Which pressure gives O (P4_2/mnm) the band gap we want?

At which pressure does the band gap of O (P4_2/mnm) reach 1.152 eV, to within 0.060 eV? Calculations with r2SCAN+SOC in VASP can answer that. The structures themselves come from an earlier relaxation with HSE06+D3. The search is confined to 0, 1.5, 3 and 4.5 GPa, as these are the only settings at which runs can be made.

Starting at 0 GPa, the calculation gives 2.301 eV. With the first run at a limit of the range and its value too high, the remaining candidates all lie on one side. Trying 1.5 GPa next gives 1.764 eV. A straight line through the last two runs reaches the target at about 3.2 GPa. The nearest available setting is 3 GPa, which gives 1.427 eV. By a linear estimate from the last two runs, the target lies near 4.2 GPa. The run at 4.5 GPa, the nearest setting available, gives 1.160 eV. That is within the tolerance, so the search ends after four runs.